This section determines which biaxial strain in the (0001) plane brings the volume per atom of SnS2 (P6_3mc) to 22.742 Å³ within 0.060 Å³, using PET-MAD-S 1.6+D3(BJ) in UPET. Calculations are available only at -1, 0, +1 and +2 %.

Beginning at 0 %, the calculation returns 22.928 Å³.
So far the value is too high. It is known that stretching a crystal usually gives it more volume. The next run accordingly used -1 % and obtained 22.631 Å³.
The search ends without a suitable setting. The target 22.742 Å³ lies between the results for the neighbouring settings -1 % and 0 %, but neither falls within the tolerance. The closest is -1 %, with 22.631 Å³, and a straight line between the two results reaches the target at about -0.6 %.